This entry documents a search among 16 sheets that contain selenium for a minimum direct gap of 0.51 eV (tolerance 0.08 eV), evaluating candidates individually with PBEsol+D3 in SIESTA 5.4.2. Each candidate's mean nearest-neighbour distance has already been calculated. The values are given in the table below.

| candidate | form | mean nearest-neighbour distance (Å) |
|---|---|---|
| ZnBi2Se4 | single layer | 2.7707 |
| Bi2Sb2Te3Se3 | 2 layers | 2.9145 |
| In3Se2S | single layer | 2.5919 |
| BiSbSe3 | 2 layers | 2.8680 |
| SnSe2 | 2 layers | 2.7389 |
| Ga4SeS3 | single layer | 2.3613 |
| Al2SeS | single layer | 2.3909 |
| Bi2Se3 | single layer | 2.9010 |
| In4Se3S | 2 layers | 2.6076 |
| ZnSnSe2 | single layer | 2.5649 |
| GaInSe2 | single layer | 2.5654 |
| GaSe | single layer | 2.4482 |
| Ga2SeS | turned 180°, S over Ga | 2.4032 |
| Ga2TeSe | 3 layers | 2.4996 |
| InSe | 3 layers | 2.6532 |
| Sb2Se3 | 2 layers | 2.7088 |

The search draws on a tendency seen in earlier results for sheets that contain selenium, where those with a larger mean nearest-neighbour distance mostly have a smaller minimum direct gap.

The first calculation, for Ga4SeS3, yields 2.63 eV. As the result exceeds the target, the next candidate should have a larger mean nearest-neighbour distance. Bi2Se3, with 2.9010 Å, yields 1.35 eV. The value is above the target. Next comes a crystal with a larger mean nearest-neighbour distance: Bi2Sb2Te3Se3, at 2.9145 Å. Its result is 0.51 eV. The result is close enough to 0.51 eV, so this is the crystal that was looked for. The search took three runs.